## Biaxial strain in the (11-20) plane required for a given minimum direct gap of Ba2TeO (R-3m)

This section determines the biaxial strain in the (11-20) plane required for Ba2TeO (R-3m) to reach a minimum direct gap of 1.880 eV within 0.005 eV. All runs were performed in VASP at the r2SCAN level. All structures were relaxed beforehand with PBE, and these geometries were kept for the present calculations. Of all conceivable settings, runs are possible only at -0.75, 0, +0.75 and +1.5 %.

An initial calculation at +0.75 % resulted in 1.817 eV.

The value falls short of the target, and with a single point the direction of change is unknown. A second calculation at +1.5 % gave 1.754 eV.

Joining the last two results by a straight line puts the target at roughly 0.00 %. At 0 %, the nearest available setting, the result was 1.883 eV.

This is within the tolerance of the target, and the search was ended after three runs.